**Search among films that contain thallium for a specified work function**

From a set of 13 films that contain thallium, a crystal with a work function of 4.14 eV (tolerance 0.05 eV) is sought. The calculations are carried out with PBEsol in the unnamed plane-wave code, for one candidate at a time. Earlier calculations provide the mean nearest-neighbour distance for every candidate, as given in the following table.

\begin{tabular}{lrrr}
\hline
candidate & crystal structure & film & mean nearest-neighbour distance (Å) \\
\hline
ThTl3(111) & Cu3Au type & 11.0 Å & 3.2514 \\
Ti4GaTl(10-10) & – & 8 Å, Tl at the surface & 2.5683 \\
TlNi2SO(101) & – & 7 Å, O at the surface & 2.1224 \\
Hf2TlCd(110) & – & 9 Å, Tl at the surface & 3.0154 \\
Hf2In4Tl(100) & – & 10 Å, Tl at the surface & 2.9554 \\
Tl2HgSiTe4(001) & I-42m & 7.0 Å & 2.7710 \\
YbTlSeS(11-20) & R3m & 4.0 Å & 2.6748 \\
Sc9In7Tl2Te18(10-10) & – & 11 Å, Tl at the surface & 2.8725 \\
TlNi2S2(101) & – & 7 Å, S at the surface & 2.2901 \\
TlNi2TeS(101) & – & 7 Å, Te at the surface & 2.3690 \\
Tl2Au(101) & I4/mcm & 6.7 Å & 2.8372 \\
InTlBi2(100) & Pmma & 9.7 Å & 3.2237 \\
In7Tl2Ru3(100) & – & 10 Å, Tl at the surface & 2.6569 \\
\hline
\end{tabular}

The search is guided by earlier results for films that contain thallium: in these, a larger mean nearest-neighbour distance is mostly accompanied by a smaller work function. Calculated first, In7Tl2Ru3(100) gives a work function of 4.00 eV. Too low. The search turns to Ti4GaTl(10-10), whose mean nearest-neighbour distance of 2.5683 Å is smaller, and finds 4.14 eV. This lies within the tolerance around the target of 4.14 eV, so this crystal is the one sought. The search required two runs.